Picking a crystal from crystals that contain zinc by its band gap

Among 9 crystals that contain zinc, the search looks for one whose band gap comes to 1.575 eV, give or take 0.090 eV, calculating candidates one by one with WC in FLEUR. Before these calculations, the crystal structures had been relaxed with a different method, PBEsol. For every candidate, the mean atomic mass is known in advance and given in the following table.

<table>
<tr><th>candidate</th><th>structure</th><th>mean atomic mass (u)</th></tr>
<tr><td>EuZn2AsP</td><td>P3m1</td><td>77.72</td></tr>
<tr><td>Mn2ZnNi4Ge</td><td>C2/m</td><td>60.33</td></tr>
<tr><td>ZnNi</td><td>P4/mmm</td><td>62.04</td></tr>
<tr><td>MgHfZnSnO6</td><td>R3</td><td>48.29</td></tr>
<tr><td>Mg3ZnO4</td><td>Pm-3m</td><td>25.29</td></tr>
<tr><td>MgZnO2</td><td>Pmn2_1</td><td>30.42</td></tr>
<tr><td>Zn3CdS4</td><td>Pm</td><td>54.60</td></tr>
<tr><td>ZnNiCu2</td><td>P4/mmm</td><td>62.79</td></tr>
<tr><td>Zn3SeS2</td><td>P6_3mc</td><td>56.54</td></tr>
</table>

For crystals that contain zinc, previous calculations show that those with a higher mean atomic mass usually have a smaller band gap, and the search makes use of this trend.

1. To start with, MgZnO2 is calculated and gives 1.794 eV.
2. The value lies above the target. A higher mean atomic mass is needed, and MgHfZnSnO6, with 48.29 u, gives 3.086 eV.
3. With MgHfZnSnO6, the value went the wrong way, which shows that the mean atomic mass is not the only thing that matters. Even so, the search carries on. Being too high, the result points towards a higher mean atomic mass, so ZnNi is tried next. Its mean atomic mass is 62.04 u, and it yields 0.000 eV.
4. A straight line through the last two results puts the target at a mean atomic mass of about 55.02 u. Of the crystals left, Zn3CdS4 comes closest with 54.60 u, and it gives 1.651 eV.

This is within the tolerance of the target value, so this crystal is the answer.